Which of 9 crystals of four elements has a minimum direct gap of 2.5 eV, within 0.1 eV? The minimum direct gap is calculated for one candidate at a time with PBEsol in VASP.

For each candidate, the formation energy is already known from previous calculations. The table below shows these values.

```
candidate   structure  formation energy (eV/atom)
NbCu3S2O2        Cmm2                       −0.83
Al2CuAgSe4        I-4                       −0.58
CsAlMo2O8       P-3m1                       −2.36
Al2BSbAs2        Imm2                       −0.09
LiGaTeS          Aem2                       −0.74
Al2GaBAs4          Cm                       −0.15
YGa4BN6          P3m1                       −0.57
CaScGaN2          R3m                       −1.13
Ta2NbVO10          Cm                       −2.69
```

Among crystals of four elements, a higher formation energy has in earlier results mostly gone together with a smaller minimum direct gap. The search draws on this tendency.

The first candidate is Al2CuAgSe4. Its minimum direct gap comes out as 0.9 eV. This is too low, so a crystal with a lower formation energy comes next. It is CsAlMo2O8, with a formation energy of −2.36 eV/atom, and it gives 3.9 eV. The value lies above the target. A higher formation energy is called for, and NbCu3S2O2, at −0.83 eV/atom, gives 1.6 eV. The last two results define a straight line. It reaches the target at a formation energy of roughly −1.43 eV/atom, so CaScGaN2, at −1.13 eV/atom, is next. Its value is 1.7 eV. After four runs, the search has not found the wanted crystal. The results and the guiding rule place its formation energy between −2.36 eV/atom and −1.13 eV/atom, with 2.5 eV as the aim. No untried candidate falls in this interval. The nearest value came from CaScGaN2, with 1.7 eV.